Which of 13 crystals of four elements has a maximum zone-centre phonon frequency without LO shift of 518.66 cm⁻¹, to within 30.00 cm⁻¹? We calculate the maximum zone-centre phonon frequency without LO shift with PBE in VASP, one candidate at a time. The volume per atom of each candidate is known from earlier calculations and is listed below.

```
candidate,volume per atom (Å³)
Al4GaInSb6 (P3m1),31.2
RbCaScN2 (P-4m2),24.3
In2SiGeO7 (Cm),12.9
ZrCdSbN (P3m1),25.2
Na2TaNbO6 (Pmm2),12.7
SrLi3GaTe4 (P-43m),32.1
Al3Ga2InSb6 (P31m),31.1
K4GeCS6 (P-62m),29.3
TiCdSbN (P3m1),23.4
LaScGa2O6 (P4/mmm),11.4
La2MgP2Te (P-6m2),34.4
Be2HgTe2Se (I-4m2),24.9
YNbSi2O8 (I-4m2),11.3
```

To choose the next candidate, we use a trend seen in earlier results for crystals of four elements: where the volume per atom is larger, the maximum zone-centre phonon frequency without LO shift is mostly lower. The search opens with SrLi3GaTe4. Its maximum zone-centre phonon frequency without LO shift is 357.00 cm⁻¹. The value lies below the target. Moving to a smaller volume per atom, we calculate Be2HgTe2Se, whose volume per atom is 24.9 Å³, and get 482.06 cm⁻¹. A linear estimate from the last two results points to a volume per atom of about 22.8 Å³. Of those left, TiCdSbN is nearest at 23.4 Å³. It gives 801.19 cm⁻¹. By a straight-line estimate, we want a volume per atom of about 24.7 Å³. The remaining candidate closest to this is RbCaScN2, at 24.3 Å³, and it gives 528.37 cm⁻¹. This value is within the tolerance, so this crystal is the one we wanted.